### A target bulk modulus among crystals of space group Fm-3m that contain fluorine

One at a time, 12 crystals of space group Fm-3m that contain fluorine are calculated with PET-MAD-S 1.6 in UPET 0.3.1 until one has a bulk modulus of 68 GPa, within 3 GPa.

Earlier calculations give the formation energy of each candidate, as listed below.

| candidate | formation energy (eV/atom) |
|---|---|
| Cs2MgZnF6 | −3.12 |
| CaSiF6 | −3.77 |
| LuYF6 | −4.38 |
| In2SnF6 | −2.32 |
| Cs2SBrF6 | −2.01 |
| Cs2CdPbF6 | −2.74 |
| CsKMg2F6 | −3.52 |
| Mg2CuAuF6 | −2.47 |
| SrGeF6 | −3.32 |
| Cs2SnF6 | −3.01 |
| YScF6 | −4.35 |
| Cs2SrPbF6 | −3.21 |

Earlier results suggest a rule for crystals of space group Fm-3m that contain fluorine. Those with a higher formation energy mostly show a lower bulk modulus, and the next candidate is picked accordingly. For LuYF6, the first candidate, the bulk modulus is 82 GPa. Above the target, so the search moves to a higher formation energy. CaSiF6, with −3.77 eV/atom, gives 70 GPa. This crystal is the one sought. The search is complete after two runs.